The task in this entry is to find the pressure at which the minimum direct gap of YScAlN3 (Imm2) comes to 0.96 eV, with a tolerance of 0.01 eV. I use PBEsol in Quantum ESPRESSO 7.5. I can only run calculations at the following settings: 0, 4, 8 and 12 GPa.

The run at 0 GPa comes first and gives 1.03 eV. The first run used a setting at one end of the available range, and its result was too high. Only the settings on one side of it are left, so I run 8 GPa next. It gives 0.90 eV. On a straight line through the last two runs the target lies at about 4.3 GPa, so I go to 4 GPa, the nearest setting on offer. It gives 0.97 eV. The result falls inside the tolerance, and I stop the search at this point.